A hunt through crystals that contain silicon for a target volume per atom

Out of 11 crystals that contain silicon, which one comes to a volume per atom of 25.027 Å³, within 0.400 Å³? We check the candidates one after another with PBEsol in GPAW.

To guide the search, the mean atomic mass of each candidate is listed below:

| candidate | structure | mean atomic mass (u) |
|---|---|---|
| Y2Al2SiGe | Amm2 | 55.4 |
| Si7GeSn4 | Pm | 62.0 |
| CoPtSi2 | Pmn2_1 | 77.5 |
| Tl2SiF6 | Fm-3m | 61.2 |
| Si7Pb5 | P3m1 | 102.7 |
| Cu2SiTe3 | Imm2 | 89.7 |
| SnSiO4 | C222_1 | 35.1 |
| Nb4Al6Ag3Si3 | Pmm2 | 58.8 |
| SiGe2Sn | R3m | 73.0 |
| TaSi3C4 | Pm | 39.2 |
| Si2GeO6 | C222 | 25.0 |

Earlier results for crystals that contain silicon offer a useful guide: those with a higher mean atomic mass mostly have a larger volume per atom as well.

1. The search begins with Si2GeO6, giving 14.865 Å³.
2. That falls short of the target, which points to a higher mean atomic mass. The choice is SiGe2Sn, with a mean atomic mass of 73.0 u, and it comes out at 24.857 Å³.

That settles it: this crystal is the one we were after.